The aim is to find the pressure at which the lattice parameter b of NaScHf2O6 (Pmm2) reaches 8.18 Å, within 0.01 Å. This is determined by a series of PBEsol calculations in GPAW. Calculations are available only at the following settings: 0, 1.5, 3 and 4.5 GPa.

At 0 GPa, the initial calculation yields 8.21 Å.

So far the value is too high. It is known that pressure usually shortens the lattice parameters. The search therefore moves to 1.5 GPa, and the result is 8.18 Å. The result lies within the tolerance, so the search is concluded.